There are 10 films with (001) faces to choose from. We want one with an electron affinity of 3.34 eV, give or take 0.10 eV. We calculate one candidate at a time with PBE in Quantum ESPRESSO 7.5. The relaxation of the structures was done beforehand, with PBEsol.

For each candidate, the band gap is already known from earlier calculations. The table shows these values.

```
candidate     crystal structure                     film  band gap (eV)
Ge(001)                 diamond          5.7 Å, H-capped           1.83
Sr4H7Cl(001)                  –  14 Å, Cl at the surface           3.27
NaCl(001)             rock salt                   14.0 Å           5.11
BaH2(001)                  Pnma                   11.6 Å           2.58
TaNO(001)                P2_1/c                    7.7 Å           1.91
ZrO2(001)                rutile                    4.8 Å           2.56
ZnO(001)              rock salt                   17.1 Å           0.88
LiCl(001)             rock salt                   10.2 Å           5.92
ZrHfO4(001)                   –    7 Å, O at the surface           3.71
LiAlO2(001)            P4_12_12                   14.1 Å           3.94
```

For films with (001) faces, earlier results show that the band gap and the electron affinity mostly move in opposite ways. So a larger band gap points to a smaller electron affinity. I chose candidates with this in mind. Our first candidate is LiAlO2(001), with a calculated electron affinity of 2.36 eV. The value is too low, so the next crystal needs a smaller band gap. We try BaH2(001) (2.58 eV) and get 1.09 eV. The result for BaH2(001) moved away from the target. This goes against the rule of thumb. So band gap is not all that counts. We continue the search. Since the result is too low, we look for a smaller band gap. ZnO(001) has 0.88 eV. Its result is 4.21 eV. The last two results give a linear estimate of about 1.35 eV for the band gap. Among those left, Ge(001) is nearest, at 1.83 eV. It gives 3.28 eV. This result is within the tolerance, so the search is over. This is the crystal we wanted.